There are 15 crystals that contain lithium to choose from. We want one whose band gap is 5.8 eV, to within 0.2 eV. The band gap is calculated for each candidate in turn, with the unnamed code at the r2SCAN+D3(BJ)-ATM level. The table below shows the volume per atom for each candidate. These values come from earlier calculations.

\begin{tabular}{lrr}
\hline
candidate & structure & volume per atom (Å³) \\
\hline
Li3Al2GaO6 & C2/m & 8.190 \\
LiAuO & I4/mmm & 13.171 \\
LiTaTeO6 & Imma & 14.773 \\
Li2ClF & P4/mmm & 12.612 \\
LiGaO2 & R-3m & 8.708 \\
KLiNb2O6 & R3m & 12.658 \\
LiTa2AgO6 & R3 & 11.449 \\
Li3LaBi2 & P-3m1 & 24.081 \\
Li13Sn5 & P-3m1 & 17.462 \\
Li2O & antifluorite & 7.824 \\
LiO & P6\_3/mmc & 7.837 \\
LiAg3 & Cu3Au type & 16.239 \\
KLiNb2O6 & R3 & 12.376 \\
Li2GaInO4 & C2/m & 9.821 \\
LiPTeO6 & Imma & 11.433 \\
\hline
\end{tabular}

The choice is guided by earlier results for crystals that contain lithium. They show that a larger volume per atom mostly comes with a smaller band gap.

1. The first candidate is LiO. Its band gap comes out as 2.9 eV.
2. The result is below the target. The next candidate should have a smaller volume per atom. We take Li2O, whose volume per atom is 7.824 Å³, and get 5.8 eV.

This crystal matches the target within the tolerance. The search is done.